**Searching crystals of space group C2 for a target Young's modulus**

We are looking among 10 crystals of space group C2 for one with a Young's modulus of 55 GPa, give or take 8 GPa. Candidates are calculated one by one with PET-OMat-S in UPET. Here is the volume per atom of each candidate, taken from earlier calculations:

\begin{tabular}{lr}
\hline
candidate & volume per atom (Å³) \\
\hline
PdPt5Si3 & 15.720 \\
Cd2Ge2As3P & 25.532 \\
TiTa3Si6Ge2 & 15.020 \\
ZnCuAgSnSe4 & 25.495 \\
ZrHf2CN2 & 12.135 \\
V3Al3BiSb2 & 17.488 \\
Si11Sn & 21.446 \\
Ti2TaVSi6Ge2 & 14.426 \\
Ga2In4As5N & 24.875 \\
TiNbSi3Ge & 14.953 \\
\hline
\end{tabular}

Earlier work on crystals of space group C2 gives a useful rule of thumb: larger volume per atom, mostly lower Young's modulus. That is what steers the next pick.

First up is Si11Sn, with a Young's modulus of 134 GPa. Since the value is too high, we try ZnCuAgSnSe4, which has a larger volume per atom of 25.495 Å³. Result: 50 GPa. That matches the target of 55 GPa, and the search ends with this crystal.